A worked search: matching a target surface energy among films that contain indium

We want to find, among 13 films that contain indium, a crystal with a surface energy of 0.37 J/m², allowing 0.03 J/m² either way. The surface energy is calculated for one candidate after another with PBE in the unnamed plane-wave code.

Here is the mean nearest-neighbour distance for each candidate, as found in earlier calculations.

```
candidate        crystal structure    film  mean nearest-neighbour distance (Å)
InBPN(11-20)                  P3m1   8.4 Å                                 1.77
Sc2InN3(010)                  Immm   6.9 Å                                 2.24
In3AsP2(110)                  P4mm   8.5 Å                                 2.59
ScAl2InO6(010)              P2_1/c  10.3 Å                                 1.85
In2PN(11-20)                  P3m1   7.8 Å                                 2.23
Ga3InN4(010)                    Cm   8.3 Å                                 1.95
In5As2P3(010)                   Cm   8.6 Å                                 2.58
In3Ag5(11-20)                P-3m1   7.8 Å                                 2.89
Ga3InP4(11-20)                P3m1   7.9 Å                                 2.37
InSb(110)              zinc blende   7.0 Å                                 2.87
InAgSe2(110)                 I-42d  10.9 Å                                 2.60
Al2InAs3(010)                 Imm2  18.7 Å                                 2.50
ZnAlInO4(11-20)                R3m   8.2 Å                                 1.92
```

Among films that contain indium, earlier results show that the surface energy is mostly lower when the mean nearest-neighbour distance is larger. This guides our choice of candidate.

1. Starting with ScAl2InO6(010), we get a surface energy of 0.77 J/m².
2. To bring the value down toward the target, we try Ga3InP4(11-20), with a larger mean nearest-neighbour distance of 2.37 Å. The result is 0.55 J/m².
3. If the mean nearest-neighbour distance and the result were linked by a straight line, the target would sit at about 2.80 Å. We choose InSb(110), whose mean nearest-neighbour distance of 2.87 Å is closest, and get 0.37 J/m².

We are now close enough to the target of 0.37 J/m², and this crystal is the one we wanted.